Solving for the strain along [001] under uniaxial stress at which Al (fcc) reaches a target basal-plane Drude plasma energy

The target is a basal-plane Drude plasma energy of 12.34 eV for Al (fcc), within 0.01 eV. The setting to vary is the strain along [001] under uniaxial stress. Each run uses PBE in VASP. Only the following settings can be computed: -2, -1, +1 and +2 %.

First run: at −1 %, the value is 12.46 eV. The value is too high. With one run, the direction is unclear. We add a run at +2 %, with result 12.34 eV. That lies within the tolerance. The search took two runs.